The task is to find the pressure that gives BeO (wurtzite) a lattice parameter a of 2.67 Å. The result may differ from the target by 0.01 Å. Each run uses SCAN in VASP 6.6.1. The available settings are limited to 0, 5, 10 and 20 GPa.

At 10 GPa, the first run gives 2.65 Å. The last value was too low. It is known that pressure usually shortens the lattice parameters. We therefore try 0 GPa. With this setting the result is 2.69 Å.

The last two runs define a straight line. That line meets the target at about 5.0 GPa. The next run is at the nearest available setting, 5 GPa, and gives 2.67 Å. The result falls inside the tolerance. The search is complete.